Screening crystals of three elements for a desired minimum direct gap

Which of 9 crystals of three elements has a minimum direct gap of 1.594 eV, within a tolerance of 0.200 eV? To answer this, the minimum direct gap of individual candidates is calculated in turn with AM05 in SIESTA 5.4.2. The following table lists the formation energy of the candidates, taken from earlier calculations.

```
candidate        formation energy (eV/atom)
Zn3Cd2O5 (Imm2)                      -1.260
TiSi3O8 (P3m1)                       -2.782
Ga4As3P (Pmm2)                       -0.353
Ca3CdF8 (Cmmm)                       -3.601
Be2TeS (P-4m2)                       -0.515
AgSbSe2 (P3m1)                        0.013
ScInN2 (P3m1)                        -0.964
AlCuO2 (R-3m)                        -2.011
Cd2SeS (P-4m2)                       -0.603
```

Earlier results for crystals of three elements show that those with a higher formation energy mostly have a smaller minimum direct gap. This tendency guides the choice of candidates here. Starting with TiSi3O8, the calculated minimum direct gap is 4.399 eV. Since the result exceeds the target, the next candidate is chosen with a higher formation energy. This is ScInN2, with a formation energy of -0.964 eV/atom, and its calculation yields 1.554 eV. The deviation from the target lies within the tolerance. This crystal is accordingly the one sought, found after two runs.